The goal was to identify which of 11 films that contain oxygen has an ionisation energy of 5.45 eV to within 0.09 eV. For this purpose, the ionisation energy was calculated with vdW-DF in SIESTA, one candidate after another. The geometries underlying these results were relaxed with PBEsol in a preceding step.

The table below lists the band gap of each candidate, as known from earlier calculations.

| candidate | crystal structure | film | band gap (eV) |
|---|---|---|---|
| MgAlGaO4(11-20) | R3m | 7.9 Å | 2.583 |
| SiGeO4(100) | P2_1 | 4.4 Å | 4.140 |
| MgZn3O4(11-20) | P3m1 | 4.9 Å | 2.205 |
| InGaZnO4(11-20) | R3m | 8.3 Å | 1.582 |
| ZnGeO3(11-20) | R-3 | 5.0 Å | 2.228 |
| AlGaO3(11-20) | R3c | 7.3 Å | 2.319 |
| YVPb2O6(010) | Amm2 | 9.3 Å | 2.431 |
| MgSiO3(100) | C2/m | 12.3 Å | 4.755 |
| Sr2ZrTiO6(100) | I4/m | 11.2 Å | 3.048 |
| AlInO3(11-20) | R3c | 5.2 Å | 1.714 |
| Ta2O5(010) | Pmmn | 13.0 Å | 0.928 |

Earlier results for films that contain oxygen show that those with a larger band gap mostly also have a higher ionisation energy, and this trend guided the choice among the candidates.

The search started with ZnGeO3(11-20), whose ionisation energy comes out as 7.05 eV. The value exceeds the target, and we therefore selected Ta2O5(010), whose band gap of 0.928 eV is smaller. Its calculation gives 5.43 eV. The crystal thus meets the target of 5.45 eV within the tolerance and is the one the search was aimed at.